The shortest interatomic distance of AgF (zinc blende) depends on the pressure. Target: 2.28 Å, tolerance 0.01 Å. Each run is a PBEsol calculation in the unnamed plane-wave code. We can run at -2, -1, 0, 1.8, 4.2, 9, 18, 30, 45 and 60 GPa and at no other setting.

First run, at 9 GPa: 2.20 Å. The last result was too low. The next step follows because pressure usually brings the atoms closer together. It is 0 GPa, which gives 2.30 Å. The last two points, joined by a straight line, hit the target near 1.8 GPa. Next run: 1.8 GPa. Result: 2.28 Å. This is within the tolerance. The search ends after three runs.